Searching crystals that contain lanthanum for a given Young's modulus

Among 11 crystals that contain lanthanum we look for a crystal whose Young's modulus is 55.6 GPa to within 3.0 GPa. Each candidate is calculated separately with SevenNet-0, using SevenNet 0.13.0.

The table below gives the mean nearest-neighbour distance of every candidate, taken from earlier calculations.

| candidate | mean nearest-neighbour distance (Å) |
|---|---|
| LaYCo4P4 (C2/m) | 2.39 |
| LaYTa2O8 (C2) | 1.99 |
| LaHS (P4/nmm) | 2.62 |
| LaYTe2O2 (Aea2) | 2.55 |
| La2ScInO6 (R3) | 2.18 |
| BaLaCu2O6 (P4/mmm) | 2.12 |
| La2YAlO6 (R-3) | 2.07 |
| NaLaTi2O6 (Fm-3m) | 2.11 |
| La3Y3Nb2O14 (Pm) | 2.13 |
| LiLaSb2 (P4/nmm) | 3.00 |
| La3In4BiO12 (Pm) | 2.23 |

For crystals that contain lanthanum, earlier results suggest that a larger mean nearest-neighbour distance usually comes with a lower Young's modulus, so the choice follows that trend. The search begins with La3Y3Nb2O14, and the result is 160.9 GPa. The last value is too high. Choosing a larger mean nearest-neighbour distance leads to LaHS, with a mean nearest-neighbour distance of 2.62 Å, which gives 92.3 GPa. A linear estimate places the target near a mean nearest-neighbour distance of 2.88 Å. The next candidate is LiLaSb2 (3.00 Å), the closest of those remaining, with a result of 56.6 GPa. The search ends here after three runs: this crystal meets the target.